## Screening crystals that contain gold for a target formation energy

Which of 12 crystals that contain gold has a formation energy of -1.1024 eV/atom, to within 0.0500 eV/atom? We calculate the formation energy with PBE in CP2K, one candidate at a time.

Each candidate's mean atomic mass is already available. The table below collects these values.

```
candidate            mean atomic mass (u)
Ga3Au3Bi2 (Pmm2)                      152
Au2Bi (cubic Laves)                   201
AuPd4 (R-3m)                          125
Cr2GaAuO4 (C2/m)                       54
InAuSn2 (Heusler)                     137
AuSn2SbTe5 (P3m1)                     133
Ni3AuSn2 (P-3m1)                      102
In2AuSn (P3m1)                        136
AuBiO2 (P4mm)                         109
AuSn2Sb2 (Pban)                       136
Mn2NiAuAs2 (R3m)                       86
ScAuGe (P4_222)                       105
```

We let earlier results for crystals that contain gold guide the choice. In those, a higher mean atomic mass mostly came with a higher formation energy.

Starting with AuSn2Sb2, we obtain 0.0619 eV/atom. This is too high, so we turn to a crystal with a lower mean atomic mass: Cr2GaAuO4, whose mean atomic mass is 54 u. It gives -1.4918 eV/atom. The last two results, joined by a straight line, reach the target at a mean atomic mass of roughly 75 u. Mn2NiAuAs2, with 86 u, is the nearest candidate left, and its result is -0.1536 eV/atom. The search stops here without finding the crystal. The rule we followed, together with what we have computed, points to a mean atomic mass between 54 u and 86 u, but no candidate left to try has a value there. Of the crystals examined, Cr2GaAuO4 came nearest, with -1.4918 eV/atom.